### A search of films that contain tungsten for a chosen surface energy

This entry searches 12 films that contain tungsten for one whose surface energy is 3.9 J/m² to within 0.1 J/m². Candidates are calculated one after another with PBEsol, using the unnamed code. For each candidate the mean nearest-neighbour distance is already known from earlier calculations, and these values are collected in the following table.

| candidate | crystal structure | film | mean nearest-neighbour distance (Å) |
|---|---|---|---|
| WO3(100) | P4/ncc | 10.5 Å | 1.7845 |
| WN(11-20) | WC type | 8.5 Å | 2.1202 |
| WSiGe(0001) | P3_212 | 8.9 Å | 2.4994 |
| W3Si4Ge2(010) | C2/m | 6.9 Å | 2.5333 |
| TiIr2WO8(001) | Immm | 9.8 Å | 1.9405 |
| WMoSi2C4(11-20) | P3m1 | 4.6 Å | 1.8728 |
| RuWO4(100) | P-42_1m | 4.8 Å | 1.8675 |
| W3Si5Ge(100) | Fmm2 | 6.8 Å | 2.5300 |
| TaWMo(100) | I4mm | 7.9 Å | 2.6277 |
| W2C(010) | Pbcn | 9.1 Å | 2.0720 |
| Rh2WO6(001) | P4_2/mnm | 18.0 Å | 1.9258 |
| VWN2(100) | Imm2 | 7.0 Å | 2.0350 |

Among films that contain tungsten, a larger mean nearest-neighbour distance has generally gone together with a higher surface energy in earlier results, which helps to decide which candidate to try.

Starting with W3Si5Ge(100), the calculation gives 2.4 J/m². That is too low, so a crystal with a larger mean nearest-neighbour distance is chosen next: TaWMo(100), whose mean nearest-neighbour distance is 2.6277 Å. It gives 3.9 J/m². The result lies within the allowed deviation from the target, and this crystal ends the search.